Finding the pressure that gives GaAs (zinc blende) the wanted density

The target is a density of 5.16 g/cm³ for GaAs (zinc blende), within 0.02 g/cm³, and the setting to be found is the pressure. All runs use PBE in GPAW 26.7.0. Runs are possible at 0, 2, 4 and 6 GPa and at no other setting.

The search begins at 0 GPa. The result is 5.01 g/cm³. With the result too low, the choice of the next setting follows from the fact that pressure raises the density. Running 2 GPa gives 5.16 g/cm³. That result is close enough to 5.16 g/cm³, and the search stops.